Aim: find the pressure at which TaAlGe2O6 (P4/mmm) has a mean nearest-neighbour distance of 1.956 Å, within 0.003 Å. Calculations with PBEsol in VASP. Only the following settings are open for runs: 0, 5, 10 and 20 GPa.

Run 1, at 0 GPa, gives 2.011 Å. With the value too high, 5 GPa is taken next, since pressure usually brings the atoms closer together. Obtained: 1.995 Å. From a linear estimate through the last two points, the target lies at about 17.2 GPa. The nearest setting available is 20 GPa, which gives 1.956 Å. The target was 1.956 Å, and this result is within tolerance. Done.